Tuning the density of ZnGa2O4 (spinel) by share of Ga replaced by Sc

Goal: find the share of Ga replaced by Sc at which the density of ZnGa2O4 (spinel) equals 4.498 g/cm³ to within 0.070 g/cm³. Method: PBE calculations in the unnamed code. For this question, the set of allowed settings is fixed: 0, 25, 50, 75 and 100 %.

Starting at 25 %, the calculation gives 5.464 g/cm³. This is too high. One run does not show which direction to go, so a second run is made at 0 %. It gives 5.923 g/cm³. A straight line through the last two runs reaches the target at about 78 %. The nearest available setting is 75 %, and it gives 4.644 g/cm³. The last step went the right way but not far enough. The next run is further on, at 100 %. It gives 4.273 g/cm³. The target of 4.498 g/cm³ lies between the results of 75 % and 100 %. These two settings are neighbours, so there is nothing left to try between them, and neither result is within the tolerance. The closer result belongs to 75 %, at 4.644 g/cm³. By linear interpolation, the target would be reached at about 85 %.